Selection by minimum direct gap among crystals that contain silicon

Which of 14 crystals that contain silicon has a minimum direct gap of 7.13 eV, within 0.30 eV? The minimum direct gap is calculated with LAK in VASP 6.6.1, one candidate at a time. Before these calculations, each structure was relaxed with PBEsol.

The table gives the mean atomic mass, already known, for every candidate.

\begin{tabular}{lrr}
\hline
candidate & structure & mean atomic mass (u) \\
\hline
Mg4ZrSiO8 & C2/m & 25 \\
SiCO4 & P2\_1 & 17 \\
SiGe2SnO8 & Imm2 & 35 \\
SnSiO4 & C2 & 35 \\
WSi2GeO8 & C2/m & 37 \\
SiSn & zinc blende & 73 \\
Si5Ge5PbC & Cm & 60 \\
Zr2HfSiO8 & Amm2 & 43 \\
SrSiGePbO6 & Pmmm & 49 \\
ZrSi3O8 & Cmmm & 25 \\
Si6GeSnO16 & C2 & 26 \\
CaLi2SiO4 & I-42m & 18 \\
ZrSi5N8 & I-4 & 25 \\
Si5Ge & I-4m2 & 36 \\
\hline
\end{tabular}

Among crystals that contain silicon, those with a higher mean atomic mass have mostly had a smaller minimum direct gap in earlier results, and the choice of candidates follows this.

1. First candidate: ZrSi3O8, giving 3.68 eV.
2. Since the value is too low, the search moves to a lower mean atomic mass: SiCO4 (17 u), giving 7.20 eV.

This crystal meets the target 7.13 eV within the tolerance and ends the search after two runs.